This section searches 9 indium-doped crystals for one with a change in volume per atom of 8.6 % to within 0.2 %, calculating the change in volume per atom of each candidate in turn with PBE in SIESTA. The distance to the site's neighbours of each candidate, known from earlier calculations, is listed below.

```
candidate,crystal structure,defect,mean distance to neighbours (Å)
Au5Sn,R32,"In-doped, cell of 24 atoms",2.97
LiAg,R-3m,"In-doped, cell of 32 atoms",2.91
TiGeSn2Se8,P-4,"In-doped, cell of 24 atoms",2.65
Sr4LiMg,I422,"In-doped, cell of 24 atoms",3.58
SrZrO3,cubic perovskite,"In-doped, cell of 40 atoms",2.14
Li2PtH4,I4/mmm,"In-doped, cell of 28 atoms",1.79
Si3Sn,P-4m2,"In-doped, cell of 32 atoms",2.58
MgO,wurtzite,"In-doped, cell of 36 atoms",2.18
Zn2Sn3O8,P6_3mc,"In-doped, cell of 26 atoms",2.24
```

In earlier results for indium-doped crystals, distance to the site's neighbours and change in volume per atom mostly move in opposite directions, with a larger distance to the site's neighbours corresponding to a smaller change in volume per atom. Candidates are chosen accordingly.

In-doped SrZrO3 is taken first. Result: 0.8 %. The result is too low. In-doped Li2PtH4, with a smaller distance to the site's neighbours of 1.79 Å, follows and gives 8.5 %. With a deviation from 8.6 % inside the tolerance, this crystal is the one sought.